Among 9 crystals of space group Ia-3, a crystal with a band gap of 3.728 eV within 0.200 eV is sought. The candidates are calculated one after another with r2SCAN in the unnamed plane-wave code.

Earlier calculations provide the volume per atom for each candidate, as summarized below.

```
candidate  volume per atom (Å³)
Si                        18.36
Sc2O3                     11.89
Be3P2                     13.24
La2O3                     18.42
Zn3P2                     18.25
Hg3P2                     24.68
Cd3P2                     23.72
In2O3                     13.10
Gd2O3                     15.75
```

For crystals of space group Ia-3, it is known from earlier results that the band gap is mostly smaller where the volume per atom is larger. This relation served as a guide in the search.

A value of 0.477 eV is found for the first candidate, Cd3P2. This result is too low, so a crystal with a smaller volume per atom is taken next: Gd2O3, with a volume per atom of 15.75 Å³. It gives 3.803 eV. The target of 3.728 eV is reached within the tolerance, and the search was completed after two runs with this crystal.